For MnAlNi2 (Heusler), we look for the strain along [001] under uniaxial stress giving a uniaxial stress of 0.4 GPa, accepting results within 0.1 GPa. The calculations use PBEsol in Quantum ESPRESSO. Calculations can be carried out only at -3, -1.5, +1.5 and +3 %, so any answer is restricted to these settings.

The first run, at +3 %, gives 0.8 GPa. At this point the result is too high. It is known that more stretching needs more tensile stress, so the search moves to +1.5 %, obtaining 0.4 GPa. This meets the target of 0.4 GPa within the tolerance, which concludes the search.